This part of the work searches over biaxial strain in the (001) plane for Li8S3O (Pm-3m) until its mean nearest-neighbour distance matches 2.257 Å to within 0.002 Å, using PBEsol calculations in VASP 6.6.1. We can carry out the calculations at 0, +0.75, +1.5 and +2.25 %, and at no other settings.

First up is the run at 0 %, which gives 2.245 Å. Our current value is too low, and stretching a crystal usually moves its atoms apart. That tells us which side to search, so the next setting was +1.5 %, giving 2.266 Å. Following a straight line through the last two runs, the target should be near +0.86 %. At +0.75 %, the nearest setting available, we get 2.256 Å. This meets the target of 2.257 Å within the tolerance, and the search is finished.

Here are all the runs so far, in the order they were made.

```
strain (%),mean nearest-neighbour distance (Å)
0,2.245
1.5,2.266
0.75,2.256
```